Finding a target energy above the bulk among sheets that contain lead

An energy above the bulk of 0.39 J/m², within 0.01 J/m², is looked for among 9 sheets that contain lead. Candidates are calculated singly with r2SCAN+D3(BJ) in VASP 6.6.1. From earlier calculations, the following values of mean nearest-neighbour distance are available for the candidates:

```json
[
  {"candidate": "PbI2", "form": "single layer", "mean nearest-neighbour distance (Å)": 3.2463},
  {"candidate": "HgPbSe2", "form": "2 layers", "mean nearest-neighbour distance (Å)": 2.7041},
  {"candidate": "PbF4", "form": "2 layers", "mean nearest-neighbour distance (Å)": 2.0431},
  {"candidate": "Ga2GePbTe2", "form": "2 layers", "mean nearest-neighbour distance (Å)": 2.5939},
  {"candidate": "SnPbI6", "form": "2 layers", "mean nearest-neighbour distance (Å)": 2.9303},
  {"candidate": "ZrPbBr6", "form": "2 layers", "mean nearest-neighbour distance (Å)": 2.6853},
  {"candidate": "HgPbTe2", "form": "single layer", "mean nearest-neighbour distance (Å)": 2.8889},
  {"candidate": "CdPbTe2", "form": "single layer", "mean nearest-neighbour distance (Å)": 2.8811},
  {"candidate": "PbO", "form": "3 layers", "mean nearest-neighbour distance (Å)": 2.2297}
]
```

Earlier results for sheets that contain lead show that those with a larger mean nearest-neighbour distance mostly have a lower energy above the bulk. This was used to guide the choice of candidates. First, CdPbTe2 is tried, giving 0.26 J/m². The value lies below the target, and a candidate with a smaller mean nearest-neighbour distance is taken: PbO (2.2297 Å), which gives 0.36 J/m². Since the value is too low, a smaller mean nearest-neighbour distance is looked for. PbF4 (2.0431 Å) is chosen and gives 0.39 J/m². This crystal is therefore the one that was sought, and the search ends after three runs.